Among 12 crystals of space group Pnma, the one with a density of 5.6 g/cm³ is to be found, to within 0.2 g/cm³. The candidates are calculated one at a time in SevenNet with SevenNet-0.

Before the search is started, the mean atomic mass is known for every candidate, as shown below.

```
candidate  mean atomic mass (u)
LiZnPO4                    23.9
PdGe                       89.5
LaLuO3                     72.4
YTiO3                      37.0
LiVAsO5                    26.6
Sr3SiO                     61.4
TiSi                       38.0
LiCdPO4                    30.6
IrSi                      110.2
LiHgPO4                    43.2
Y2O3                       45.2
CoSi                       43.5
```

Earlier results for crystals of space group Pnma show that those with a higher mean atomic mass mostly have a higher density. This is used to guide the choice of the next candidate.

1. A value of 4.2 g/cm³ is obtained for TiSi, the first candidate.
2. The result lies below the target. For this reason Y2O3 is taken next, as its mean atomic mass is higher (45.2 u). A value of 5.7 g/cm³ is obtained.

This crystal is therefore the one that was looked for, and the search is complete.